We searched for the strain along [0001] under uniaxial stress at which CaZn2P2 (P-3m1) had a band gap of 1.33 eV, allowing a deviation of 0.01 eV. All runs used HSE06@PBE in GPAW 26.7.0. The structures used here came from an earlier relaxation with PBEsol. We could only run calculations at -3, -2, -1 and 0 %, so we limited the search to these settings.

Our first run was at 0 %. It gave 1.58 eV. We had started at one end of the range, and the result there was already too high. Because no setting lay further out on that side, the search could only continue in the other direction. The next run used -1 % and returned 1.52 eV. That step was in the right direction but too short, so we continued to -2 %. It gave 1.42 eV. The last two runs defined a straight line, which met the target at about -2.9 %. We chose -3 % as the nearest setting, and it gave 1.33 eV. This met the target of 1.33 eV within the tolerance, so we stopped.